The question for this entry: at which strain along [010] under uniaxial stress does the transverse strain of Ga4In4Se7S (Pm) reach −0.3 %, within 0.1 %? We answer it with r2SCAN+D3(BJ) calculations in VASP. Calculations can be done at -2.4, -1.2, +1.2 and +2.4 %, and at no other setting.

A first calculation at −2.4 % yields 0.6 %. The value so far is too high. Since a crystal that is stretched in one direction usually shrinks across it, the next setting to try is +1.2 %, which gives −0.3 %. That is close enough to −0.3 % to count, so the search ends after two runs.